Memo: longitudinal speed of sound requirement and candidate selection among crystals of space group P-3m1

This memo reports a search among 11 crystals of space group P-3m1 for one with a longitudinal speed of sound of 4.65 km/s, to within 0.10 km/s. Candidates are calculated one after another with PBEsol using GPAW.

For each candidate, the mean nearest-neighbour distance is already known from earlier calculations:

\begin{tabular}{lr}
\hline
candidate & mean nearest-neighbour distance (Å) \\
\hline
Ag2PbS2 & 2.6743 \\
CaMg2P2 & 2.6423 \\
LuMg3Sc2 & 3.0956 \\
Sr3HfTi2O9 & 2.1181 \\
CaCd2As2 & 2.7566 \\
LiIrS2 & 2.4452 \\
LaLuO3 & 2.3018 \\
Hf2TiC3 & 2.2475 \\
InAg2Au & 2.8777 \\
Ta2NbC3 & 2.2163 \\
InAuPd2 & 2.7392 \\
\hline
\end{tabular}

Guided by earlier results for crystals of space group P-3m1, where a larger mean nearest-neighbour distance mostly came with a lower longitudinal speed of sound, the search picks candidates accordingly. LiIrS2 was calculated first and gives 4.50 km/s. That is too low, so a crystal with a smaller mean nearest-neighbour distance is next: Hf2TiC3, with a mean nearest-neighbour distance of 2.2475 Å. It gives 6.89 km/s. The value is above target. A larger mean nearest-neighbour distance should help, so LaLuO3 (mean nearest-neighbour distance 2.3018 Å) was run next and gives 4.63 km/s. The crystal meets the requirement, so no further candidates are checked. Total: three runs.